Among 14 crystals that contain gallium, one with a band gap of 2.064 eV (tolerance 0.100 eV) is sought. Each candidate is calculated in turn at the BLYP level in SIESTA 5.4.2. Values of volume per atom for each candidate, from earlier calculations, are listed below.

```
candidate         structure  volume per atom (Å³)
YAl2GaN4                 Pm                  13.2
Ta3Ga                 Pm-3n                  18.1
Nb3Ga                 Pm-3n                  18.2
GaN             zinc blende                  12.3
YAlGa2N4               Cmm2                  13.5
YAl2Ga4InN8              Cm                  13.3
GaAl3N4               P-4m2                  11.3
LaGa2BiO6                R3                  13.1
AlGa2In3Cu6O12        P-31m                  13.3
GaInCu2O4              Pnnm                  13.5
Al2GaIn3Cu6O12        P-31m                  13.1
GaInCu2O4             P-3m1                  13.5
ScGaN2                 P3m1                  13.8
V3Ga                  Pm-3n                  14.2
```

Earlier results for crystals that contain gallium show that those with a larger volume per atom mostly have a smaller band gap. This guides the choice of candidates.

1. The search starts with LaGa2BiO6, which gives 2.379 eV.
2. Since the value is above the target, ScGaN2 is chosen next for its larger volume per atom of 13.8 Å³. It yields 1.956 eV.
3. The result falls short of the target. The next candidate has a smaller volume per atom: YAlGa2N4 (13.5 Å³), which gives 1.473 eV.
4. With YAlGa2N4 the deviation increased, against the expected trend. The volume per atom alone does not account for the result, so further runs follow. Since the value is below the target, YAl2GaN4 is chosen next for its smaller volume per atom of 13.2 Å³. It yields 2.053 eV.

The result matches the target, which identifies this crystal as the one sought and ends the search.